Finding the biaxial strain in the (0001) plane that gives TiTaC2 (R3m) a target volume per atom

Question: at which biaxial strain in the (0001) plane does the volume per atom of TiTaC2 (R3m) reach 13.97 Å³, within 0.03 Å³? We answer it with calculations using PBE in VASP. The available settings are -2, -1, 0, +1 and +2 %. There are no runs at any other setting.

The first run is at 0 % and gives 13.69 Å³. The value so far is too low. Since stretching a crystal usually gives it more volume, the next setting to try is +1 %, on the side that this points to. It gives 13.83 Å³.

A straight line through the last two runs reaches the target at about +2.0 %. The nearest available setting is +2 %, which gives 13.97 Å³. That meets the target of 13.97 Å³ within the tolerance, which ends the search.